**The band gap of crystals of space group R-3 and the search for a match**

Among 12 crystals of space group R-3, we look for one with a band gap of 4.2 eV, within 0.2 eV. The band gap is calculated for one candidate at a time with r2SCAN+rVV10 in VASP. The crystal structures used here had been relaxed beforehand with a different method, PBEsol.

We already know the mean atomic mass of all candidates. The table lists it.

| candidate | mean atomic mass (u) |
|---|---|
| La2PtGeO6 | 64 |
| ScGa3O6 | 35 |
| La2PtSnO6 | 69 |
| MgTiO3 | 24 |
| TiSnO3 | 43 |
| MgAg2C2O6 | 33 |
| Al2O3 | 20 |
| Ba2TaBiO6 | 76 |
| La2PtSiO6 | 60 |
| La2CrNiO6 | 48 |
| La2AlFeO6 | 46 |
| SICl | 65 |

For crystals of space group R-3, earlier results suggest a useful rule: where the mean atomic mass is higher, the band gap is mostly smaller. This helps decide which candidate to try.

Starting with La2PtGeO6, we find a band gap of 0.0 eV.

To bring the value up toward the target, we take MgTiO3, with a lower mean atomic mass of 24 u. Its result is 4.1 eV.

That result lies within the tolerance, which makes this crystal the one being sought. The search ends after two runs.